### Worked example: choosing among crystals of three elements by effective hole mass

Consider 12 crystals of three elements. Using r2SCAN+D3(BJ) in VASP, we calculate the effective hole mass candidate by candidate until one reaches 1.75 mₑ within 0.05 mₑ.

The table below lists, for each candidate, the band gap obtained in earlier calculations.

| candidate | band gap (eV) |
|---|---|
| B2PN (Cmm2) | 1.0 |
| ZnSn3O4 (I4mm) | 1.5 |
| Al4PN3 (P-6m2) | 1.6 |
| PtSnS4 (P3m1) | 1.2 |
| LiAuCl2 (R-3m) | 1.2 |
| Bi5Sb3Se12 (Pm) | 1.1 |
| P2Te2Se (R-3m) | 0.3 |
| Al2TeSe (P6_3mc) | 1.3 |
| LiSbSe2 (R-3m) | 0.8 |
| ZrPbBr6 (P312) | 2.9 |
| ZrSn3S8 (C2/m) | 0.9 |
| BiBrO (P4/nmm) | 2.5 |

For crystals of three elements, earlier results indicate that band gap and effective hole mass mostly rise together: those with a larger band gap tend to have a larger effective hole mass. We let this steer the search.

1. The search opens with ZrSn3S8, whose effective hole mass is 0.74 mₑ.
2. This is too low, so we turn to a crystal with a larger band gap: BiBrO, whose band gap is 2.5 eV. It gives 0.99 mₑ.
3. Since the result is too low, we choose ZrPbBr6, whose band gap of 2.9 eV is larger. The calculation gives 1.72 mₑ.

This crystal is therefore the one we were looking for.